## Finding the pressure at which HfNb2N3 (P4/mmm) reaches a target density

The task is to tune the pressure for HfNb2N3 (P4/mmm) until its density is 10.319 g/cm³, give or take 0.010 g/cm³. Each run is an r2SCAN calculation in VASP. Only 0, 1.5, 3, 4.5 and 6 GPa can be used as settings.

First run: 4.5 GPa. Result: 10.367 g/cm³. We try 1.5 GPa next, because the value is too high and pressure raises the density. The run gives 10.270 g/cm³. A straight line through the last two runs reaches the target at about 3.0 GPa. The nearest available setting is 3 GPa. It gives 10.319 g/cm³. This is within the tolerance. The search ends after three runs.

The table sums up the runs. The rows follow the order of calculation.

```
pressure (GPa)  density (g/cm³)
4.5                      10.367
1.5                      10.270
3                        10.319
```